**Looking for the biaxial strain in the (0001) plane that gives Mg3TeSe2 (P3m1) the wanted mean nearest-neighbour distance**

Looking for the biaxial strain in the (0001) plane that puts the mean nearest-neighbour distance of Mg3TeSe2 (P3m1) at 2.6224 Å to within 0.0007 Å, using WC calculations in SIESTA. The available settings are limited to -1.5, -0.75, 0, +0.75 and +1.5 %, and the answer must be sought among these.

The first run, at -0.75 %, gives 2.6126 Å. The value so far is too low. Since stretching a crystal usually moves its atoms apart, the next run uses 0 %, which gives 2.6163 Å.

Going by a linear estimate, about +1.24 %. The nearest setting is +1.5 %, giving 2.6227 Å. That matches 2.6224 Å within the tolerance. Search finished.

Below is the full list of runs described above, kept in run order.

```
strain (%)  mean nearest-neighbour distance (Å)
-0.75                                    2.6126
0                                        2.6163
1.5                                      2.6227
```